### On the pressure required for a target volume per atom in BiSbTe2Se (R3m)

This section determines the pressure at which the volume per atom of BiSbTe2Se (R3m) reaches 29.62 Å³, within 0.20 Å³. The answer is obtained from PBE+D3(BJ) calculations in VASP 6.6.1. The available runs are restricted to the settings 0, 1.5, 3 and 6 GPa.

A first calculation at 0 GPa gives 30.68 Å³. As the current value is too high and pressure lowers the volume per atom, the search moves to 3 GPa. The result there is 28.86 Å³. The last two results, joined by a straight line, reach the target at roughly 1.7 GPa. At 1.5 GPa, the nearest available setting, the result is 29.66 Å³. With this result the target of 29.62 Å³ is met within the tolerance, and the search ends.